I want the biaxial strain in the (001) plane at which TiO2 (I4_1/amd) has a mean nearest-neighbour distance of 1.9214 Å, to within 0.0030 Å. The runs are Buckingham calculations in LAMMPS. I can only run the calculations at -1, 0, +1 and +2 %.

Starting point: 0 %, giving 1.9275 Å. Stretching a crystal usually moves its atoms apart. With the current value too high, that points me to -1 %, and the run there gives 1.9119 Å. I end the search without a match. 1.9214 Å lies between the results for -1 % and 0 %, which are neighbours, yet both miss by more than the tolerance. 0 % comes nearest with 1.9275 Å. Interpolating linearly between them, I would expect 1.9214 Å at about -0.4 %.